This search covers 9 films with (110) faces. We seek an ionisation energy of 8.1 eV within 0.2 eV. Each candidate is calculated in turn with HSE06@PBE in GPAW 26.7.0. The structures come from an earlier relaxation with r2SCAN.

The band gap of the candidates, from earlier calculations, is listed below.

```
candidate,crystal structure,film,band gap (eV)
GaAs(110),zinc blende,8.0 Å,1.650
SiO2(110),C222_1,13.1 Å,3.990
TaAlO4(110),I4_1md,9.2 Å,5.002
PbSe(110),rock salt,8.6 Å,1.680
MgTe2(110),Pa-3,7.4 Å,1.627
TlI(110),CsCl type,5.9 Å,2.622
BSbO4(110),I4_1/amd,4.4 Å,3.243
ZnS(110),zinc blende,5.7 Å,3.560
SrF2(110),fluorite,16.3 Å,7.452
```

Earlier results for films with (110) faces show that a larger band gap mostly goes with a higher ionisation energy. This guides the choice. The search begins with ZnS(110), which gives 6.8 eV. Below the target, the search moves to a larger band gap and takes SiO2(110) (3.990 eV). This gives 8.2 eV. The tolerance is met. The search is complete after two runs.